Search over biaxial strain in the (10-10) plane for a target minimum direct gap of SiGe3O8 (R-3)

At which biaxial strain in the (10-10) plane does the minimum direct gap of SiGe3O8 (R-3) reach 2.71 eV, within 0.03 eV? This is determined by calculations with r2SCAN in GPAW. Only the settings -3, -2, -1 and 0 % are available for calculation.

At 0 %, 2.37 eV is obtained. With the first value too low and the first setting already at the edge of the range, all remaining candidates lie on one side. The run at -1 % followed, giving 2.54 eV. A straight line through the last two runs reaches the target at about -2.0 %. The nearest available setting, -2 %, gives 2.71 eV. The result lies within the tolerance of the target, so the search was ended after three runs.